# Selecting from crystals of space group P-4m2 that contain phosphorus by lattice parameter a

The question is which of 12 crystals of space group P-4m2 that contain phosphorus has a lattice parameter a of 4.1880 Å within 0.0200 Å. To answer it, we calculate the lattice parameter a with PBEsol in GPAW 26.7.0, taking the candidates one by one. The mean atomic mass of each candidate is known beforehand and is listed below.

\begin{tabular}{lr}
\hline
candidate & mean atomic mass (u) \\
\hline
CdSnP2 & 73.27 \\
In4SbAsP2 & 89.74 \\
In3AgP2Te2 & 96.18 \\
In4AsP3 & 78.39 \\
GaAlP2 & 39.66 \\
Ga2AsP & 61.34 \\
AlInP2 & 50.94 \\
In3AuP2Te2 & 107.32 \\
GaInP2 & 61.62 \\
Al2PN & 24.74 \\
ScAlP2 & 33.47 \\
In3CuP2Te2 & 90.64 \\
\hline
\end{tabular}

Earlier results for crystals of space group P-4m2 that contain phosphorus show that those with a higher mean atomic mass mostly have a larger lattice parameter a, and this guides our choice among the candidates.

We start with In4SbAsP2, whose lattice parameter a comes out as 4.2986 Å. As the last result is too high, we pick In4AsP3, whose mean atomic mass of 78.39 u is lower, and find 4.1923 Å. Since this is within the tolerance of the target, this crystal is the one we were looking for.